Among 12 crystals of four elements, one is sought whose effective hole mass equals 1.49 mₑ within 0.07 mₑ. The candidates are calculated one after the other with PW91 in GPAW. Prior to the calculations, each crystal structure had been relaxed with PBEsol. Earlier calculations give the following values of band gap for the candidates.

| candidate | structure | band gap (eV) |
|---|---|---|
| Cd3PbTe2Se2 | Cm | 0.834 |
| Ba2TiPbO6 | P4/mmm | 0.809 |
| NaLiGa2Te4 | P-42c | 0.930 |
| MgTeH2O5 | C2/c | 2.522 |
| AlGaIn2O6 | R3 | 2.180 |
| SrLaInO4 | I4mm | 2.934 |
| HfSnSe2S2 | C2 | 1.016 |
| Mg3Zn5SeS7 | P3m1 | 1.775 |
| Mg4ZnCdAs4 | Pm | 0.536 |
| NaMgHCl2 | P2/m | 4.257 |
| Li2TaPO6 | R3 | 3.540 |
| Si2GeSnO8 | Pmmm | 2.155 |

Earlier results for crystals of four elements show that those with a larger band gap mostly have a larger effective hole mass. This guides the choice of candidates. The first candidate is NaLiGa2Te4, whose effective hole mass comes out as 0.41 mₑ. The result lies below the target. The next choice is therefore MgTeH2O5, whose band gap of 2.522 eV is larger. Its result is 2.78 mₑ. A straight line through the last two results puts the target at a band gap of about 1.655 eV. Of the crystals left, Mg3Zn5SeS7 comes nearest, with 1.775 eV. It gives 0.46 mₑ. The last two results, joined by a straight line, point to a band gap of about 2.107 eV. The nearest candidate left is Si2GeSnO8 (2.155 eV), which gives 1.50 mₑ. The search is thus complete: this crystal meets the requirement within the tolerance.